**Search over biaxial strain in the (0001) plane for a target volume per atom in SiGe (P3m1)**

For SiGe (P3m1), the biaxial strain in the (0001) plane is adjusted until the volume per atom comes to 21.537 Å³, within 0.040 Å³. The volume per atom is calculated with Tersoff in LAMMPS. Runs are available only at -0.75, 0, +0.75 and +1.5 %.

Run one is at 0 % and gives 21.277 Å³.

So far the result is too low. Because stretching a crystal usually gives it more volume, the search moved to +0.75 %. That run gave 21.528 Å³.

This value lies close enough to the target of 21.537 Å³. The search is complete.